**Locating the strain along [100] under uniaxial stress at which HfTi3Si2Ge2 (Pm) attains a given mean nearest-neighbour distance**

Calculations with PET-OMAD-S in UPET are used to locate the strain along [100] under uniaxial stress at which the mean nearest-neighbour distance of HfTi3Si2Ge2 (Pm) reaches 2.5210 Å to within 0.0020 Å. Runs are limited to -3.6, -2.4, -1.2 and 0 %, and no intermediate settings are available.

We begin at 0 %, which gives 2.5324 Å. Physically, stretching a crystal usually moves its atoms apart. As the value so far is too high, the next run was made with −1.2 %, which yields 2.5210 Å. This lies within the tolerance, and the search is complete after two runs in total.